# Matching a Debye temperature within crystals of space group P3m1

We search 12 crystals of space group P3m1 for a Debye temperature of 485.03 K within 20.00 K, running MACE-MPA-0 in MACE for one candidate after another.

The volume per atom of each candidate is known from earlier calculations:

| candidate | volume per atom (Å³) |
|---|---|
| MgSnPbTe3 | 31.724 |
| Ti3Nb3C2N4 | 10.380 |
| CdHg2S3 | 26.864 |
| CdHg2Te3 | 36.953 |
| MnMoAsP | 14.207 |
| Cd6TeSe2S3 | 29.212 |
| TiMnSbAs | 18.899 |
| CdHg2Se3 | 30.856 |
| In6AsP2N3 | 21.244 |
| ZrHfCN | 12.445 |
| ZrNb2WN4 | 11.051 |
| Hf2NbC2N | 11.910 |

The choice of candidate follows a trend seen in earlier results for crystals of space group P3m1: a larger volume per atom mostly comes with a lower Debye temperature.

We start with Ti3Nb3C2N4. Its Debye temperature comes out as 691.53 K. The result is above the target. We move to a larger volume per atom and try TiMnSbAs (18.899 Å³), which gives 334.14 K. A straight line through the last two results puts the target at a volume per atom of about 15.302 Å³. Of the remaining candidates, MnMoAsP comes nearest (14.207 Å³) and gives 498.54 K. This crystal matches the target of 485.03 K, and the search ends after three runs.